Our goal: tune the strain along [010] under uniaxial stress until the uniaxial stress of Al4Ni3 (C2/m) comes to −0.44 GPa, to within 0.09 GPa. Each run is a PBEsol calculation done in VASP 6.6.1. Keep in mind that runs are possible only at -1, -0.5, +0.5 and +1 %, and at no other setting.

A first run at +1 % gives 0.91 GPa. The result is too high. It helps to recall that more stretching needs more tensile stress. Following that, we try +0.5 %, which gives 0.44 GPa. The linear estimate from the last two runs is about −0.44 %. We take −0.5 %, the nearest setting we have, which gives −0.40 GPa. Close enough, so no further runs are needed.